This search covers 13 crystals that contain aluminium. The goal is an elastic constant C44 of 74 GPa, within 4 GPa. Candidates are calculated one at a time with SevenNet-0 in SevenNet.

Previous calculations provide the formation energy for all candidates. They are listed in the following table.

```
candidate	structure	formation energy (eV/atom)
Al5As3P2	R3m	-0.5531
NaAlTe2	P3m1	-0.5654
LuSc3Al2Ga2O12	R3	-2.9939
AlB4Sb4N	R3m	0.1518
LaAl2BiO6	P-3m1	-2.5409
Mn3Al3Co2	P-6m2	-0.2376
ZrAl2PbO6	P4/mmm	-2.5156
AlGaIn2Se6	P-6m2	-0.5006
AlGaAu	half-Heusler	-0.3351
Al2SnPbO6	R3	-2.0895
LuAl2BiO6	P4/mmm	-2.6081
Y3AlN4	R-3m	-1.4697
Hf5AlSiC3	R3m	-0.8447
```

Earlier results for crystals that contain aluminium show a trend. Those with a higher formation energy mostly have a lower elastic constant C44. We use this to choose the next candidate. We begin with LuAl2BiO6, which gives 112 GPa. Too high. We move to a higher formation energy and choose Y3AlN4 (-1.4697 eV/atom). The result is 91 GPa. Draw a straight line through the last two points. It meets the target at a formation energy of about -0.5481 eV/atom. We take Al5As3P2, with -0.5531 eV/atom, which gives 32 GPa. A straight line through the last two results puts the target at a formation energy of about -1.2056 eV/atom. Of the remaining candidates, Hf5AlSiC3 comes nearest, with -0.8447 eV/atom. It gives 76 GPa. Hf5AlSiC3 gives 76 GPa, which is within the tolerance. The search is complete after four runs.